Calculations with PBEsol in VASP are used to establish the pressure that gives Li5BrCl4 (Immm) a density of 2.84 g/cm³, to within 0.03 g/cm³. No settings other than 0, 2.5, 5, 7.5 and 10 GPa are available for runs.

A first calculation is made at 0 GPa, with the result 2.51 g/cm³.
The current value being too low, the next setting is taken on the side indicated by the fact that pressure raises the density. At 2.5 GPa, 2.68 g/cm³ is found.
On a straight line through the last two results the target lies near 4.9 GPa. This is approximated by 5 GPa, which gives 2.82 g/cm³.
The target of 2.84 g/cm³ is thus reached within the tolerance, and the search ends here.